This section searches 10 crystals of space group Cm for a mean nearest-neighbour distance of 2.093 Å within 0.020 Å. Each candidate is calculated in turn with PET-OMAD-S in UPET. Each candidate comes with a known mean atomic mass, collected in the table below.

| candidate | mean atomic mass (u) |
|---|---|
| KNa3Ag8S6 | 64.6 |
| Mg2CdHg3S6 | 79.6 |
| MgZn3O4 | 35.6 |
| Mg6BiAs3 | 58.0 |
| Al4BSb2As3 | 58.7 |
| ScGa2In3N6 | 51.1 |
| Al2In6AsN7 | 57.2 |
| Na2MgSnSe3S | 57.2 |
| CuAg2C3S3N3 | 37.8 |
| TaNb3VN5 | 58.1 |

Earlier results establish a rule that holds for crystals of space group Cm: the mean atomic mass and the mean nearest-neighbour distance mostly rise together. This rule steers the search. For the first candidate, TaNb3VN5, the calculation yields 2.149 Å. Since the result is too high, the next candidate has a lower mean atomic mass. We choose Al2In6AsN7 (57.2 u) and obtain 2.080 Å. This crystal is the one the search looks for, so it ends here.